This search aimed to find the biaxial strain in the (001) plane that brings the strain normal to the plane of ZrHfTa2Si4 (Pmm2) to 3.1 %, within 0.4 %. All runs used PET-OMat-S in UPET. Runs were only possible at -2, -1, +1 and +2 %.

Starting at +1 %, we obtained -1.4 %.

Because a crystal that is stretched in a plane usually gets thinner across it and the last result was too low, the next setting followed directly: -2 %. Its run gave 4.5 %.

Drawing a straight line through the last two results put the target near -1.3 %. The closest setting we could use was -1 %. It gave 2.3 %.

We found no setting that hit 3.1 % within the tolerance. The neighbouring settings -2 % and -1 % fell on either side of it, and the closer result came from -1 %, at 2.3 %. A straight line through both results crossed the target near -1.4 %.